We look among 9 films that contain yttrium for one with a surface energy of 1.106 J/m², within 0.040 J/m². Each candidate is calculated separately with PET-OMAD-S in UPET 0.3.1. From earlier calculations we have the following values of mean nearest-neighbour distance for the candidates.

```
candidate       crystal structure    film  mean nearest-neighbour distance (Å)
YScInN3(010)                 Imm2   4.7 Å                                2.237
Y4HfN5(110)                  I4/m   5.3 Å                                2.209
YSb(001)                rock salt   9.3 Å                                3.007
YOF(0001)                    R-3m  12.5 Å                                2.289
YMgRu(010)                   Cmcm  13.6 Å                                2.795
Y2Al3SiSn(010)                 Cm   4.1 Å                                2.701
LiYSi(10-10)                P-62m   6.0 Å                                2.699
Y5AuTe4(001)                 I4/m  12.1 Å                                2.911
YPbPSe(110)                P4/mmm   5.9 Å                                2.777
```

Earlier results for films that contain yttrium show that those with a larger mean nearest-neighbour distance mostly have a lower surface energy. We use this to decide which candidate to try next.

Our first candidate, YPbPSe(110), gives 0.403 J/m². With the value too low, the next choice is YOF(0001), which has a smaller mean nearest-neighbour distance of 2.289 Å and gives 1.117 J/m². This crystal matches the target of 1.106 J/m², and the search ends after two runs.